Aim of these runs: find the biaxial strain in the (0001) plane at which the volume per atom of IrSe2 (CdI2 type) comes to 19.1 Å³ within 0.1 Å³. Method: PBE+D3(BJ), program: GPAW 26.7.0. The settings available to me are -1.2, 0, +1.2 and +2.4 %, and no others.

Run 1, at +1.2 %, gives 19.6 Å³.

The last result is too high, and stretching a crystal usually gives it more volume. I therefore chose -1.2 % as the next setting. Result: 19.1 Å³. That is inside the tolerance, and I need no further runs.